# Finding the biaxial strain in the (001) plane that gives BiVO4 (I4_1/amd) a chosen band gap

The goal is to find the biaxial strain in the (001) plane that gives BiVO4 (I4_1/amd) a band gap of 2.827 eV, within 0.020 eV. Calculations with mBJ+SOC in VASP 6.6.1 are used for this. The crystal structures had been relaxed with r2SCAN before these calculations. The set of possible settings is -2.4, -1.2, 0, +1.2 and +2.4 %, and no others can be run.

The first run, at -1.2 %, gives 2.733 eV.

The result is below the target. With only one run, the direction is not yet known. A second run at +1.2 % gives 2.937 eV.

A linear estimate from the last two runs puts the target near -0.1 %. The closest setting I can use is 0 %. The result there is 2.838 eV.

The target of 2.827 eV is met within the tolerance. The search took three runs.